Which of 14 crystals of space group P3m1 that contain sulfur has a transverse speed of sound of 2.335 km/s, within 0.040 km/s? I calculate the transverse speed of sound one candidate at a time with MACE-MPA-0 in MACE. The table below lists the volume per atom of every candidate, taken from earlier calculations.

```json
[
  {"candidate": "Zn5CdSeS5", "volume per atom (Å³)": 21.755},
  {"candidate": "Zn6TeSe3S2", "volume per atom (Å³)": 23.481},
  {"candidate": "Zn2Cd2SeS3", "volume per atom (Å³)": 24.030},
  {"candidate": "Zn4TeS3", "volume per atom (Å³)": 22.302},
  {"candidate": "Hg6TeSe3S2", "volume per atom (Å³)": 30.781},
  {"candidate": "Cd6TeSe3S2", "volume per atom (Å³)": 29.934},
  {"candidate": "Cd2Hg2SeS3", "volume per atom (Å³)": 27.658},
  {"candidate": "LiInS2", "volume per atom (Å³)": 23.708},
  {"candidate": "Zn3HgSe2S2", "volume per atom (Å³)": 23.634},
  {"candidate": "MgZnCd2S4", "volume per atom (Å³)": 23.936},
  {"candidate": "MgCuSeS", "volume per atom (Å³)": 22.408},
  {"candidate": "Zn2Cd2TeS3", "volume per atom (Å³)": 25.309},
  {"candidate": "Zn8Se3S5", "volume per atom (Å³)": 21.518},
  {"candidate": "ZnSiCS", "volume per atom (Å³)": 14.535}
]
```

Within crystals of space group P3m1 that contain sulfur, earlier results link a larger volume per atom to a lower transverse speed of sound in most cases. I let this steer the search. The first candidate is MgCuSeS, and its transverse speed of sound comes out as 1.695 km/s. The result is below the target. Next is Zn8Se3S5, whose volume per atom is smaller at 21.518 Å³. It gives 2.561 km/s. The result is above the target. Next is Zn4TeS3, whose volume per atom is larger at 22.302 Å³. It gives 2.315 km/s. Zn4TeS3 gives 2.315 km/s, close enough to 2.335 km/s. That took three runs in all.